For 10 films that contain arsenic, the question is which one has an ionisation energy of 4.94 eV, give or take 0.02 eV. The ionisation energy of each candidate is calculated in turn with PBE in CP2K 2026.2. Each candidate's band gap comes from earlier calculations and is shown in the following table.

| candidate | crystal structure | film | band gap (eV) |
|---|---|---|---|
| Ga5InAs6(010) | Cm | 18.6 Å | 0.52 |
| GaIn2As2P(100) | I-4m2 | 8.4 Å | 0.90 |
| AlGa4As5(010) | Cm | 8.2 Å | 1.13 |
| Ga2AsN(11-20) | P3m1 | 7.3 Å | 0.56 |
| Ga5As4P(11-20) | R3m | 8.1 Å | 1.14 |
| Al3In2SbAs4(11-20) | R3m | 8.5 Å | 1.13 |
| Ga2InAs2P(11-20) | P3m1 | 4.1 Å | 1.68 |
| AlAs(110) | zinc blende | 8.1 Å | 1.19 |
| InAs(110) | zinc blende | 13.1 Å | 0.48 |
| Al4AsP3(11-20) | R3m | 9.8 Å | 0.96 |

Guided by earlier results for films that contain arsenic, the search assumes that a larger band gap mostly means a higher ionisation energy.

The first candidate is Ga2InAs2P(11-20), and its ionisation energy comes out as 5.24 eV. The result exceeds the target. Moving to a smaller band gap, the next candidate is AlAs(110) (1.19 eV), which gives 5.42 eV. This does not fit the rule of thumb: the result for AlAs(110) is further from the target, showing that band gap alone does not settle it. The search continues. Since the value is above the target, a candidate with a smaller band gap is chosen: Ga2AsN(11-20), at 0.56 eV. Its result is 4.95 eV. The search ends here, since this crystal meets the target of 4.94 eV.